The search covers 15 crystals that contain titanium and looks for a minimum direct gap of 2.560 eV ± 0.060 eV. Each candidate gets its own r2SCAN calculation in VASP 6.6.1.

From earlier calculations, the candidates have the following mean nearest-neighbour distances:

```
candidate      structure  mean nearest-neighbour distance (Å)
SrMgTi2O6           I4mm                               1.9393
ZrTi3O8             Pmmm                               1.9725
CaTiO3              Cmcm                               2.0444
SrTiO3            I4/mcm                               2.1035
TiCoSb      half-Heusler                               2.5349
YTi2AuO6          Pmn2_1                               1.9497
TiFe2Sn          Heusler                               2.5958
TiSiGeO6              P2                               1.6761
HfTiO4          P2_12_12                               1.9561
BaSrHfTiO6          Pmmm                               2.1637
HfTi3O8             Immm                               1.9646
Zr3TiO8             Pmmm                               2.1427
La2MgTiO6         P4/mmm                               2.0751
TiSnS4               I-4                               2.2967
Sr3HfTi2O9          Cmmm                               2.1129
```

For crystals that contain titanium, earlier results link a larger mean nearest-neighbour distance to a smaller minimum direct gap in most cases. The search uses this to pick candidates. The first calculation treats TiCoSb and yields 1.913 eV. Since the value is too low, we choose TiSnS4, whose mean nearest-neighbour distance is smaller at 2.2967 Å. Its result is 1.579 eV. Against the rule of thumb, TiSnS4 lands further from the target. The mean nearest-neighbour distance is clearly not the only factor. Since the value is too low, we choose La2MgTiO6, whose mean nearest-neighbour distance is smaller at 2.0751 Å. Its result is 2.275 eV. A straight line through the last two results puts the target at a mean nearest-neighbour distance of about 1.9844 Å. Of the remaining candidates, ZrTi3O8 comes closest (1.9725 Å) and gives 2.226 eV. The rule of thumb fails for ZrTi3O8, whose result lies further from the target. Other factors than the mean nearest-neighbour distance matter too. Since the value is too low, we choose SrMgTi2O6, whose mean nearest-neighbour distance is smaller at 1.9393 Å. Its result is 3.015 eV. The result exceeds the target. We move to a larger mean nearest-neighbour distance and pick HfTi3O8 (1.9646 Å), which gives 2.536 eV. This is the crystal sought. The search takes six runs in all.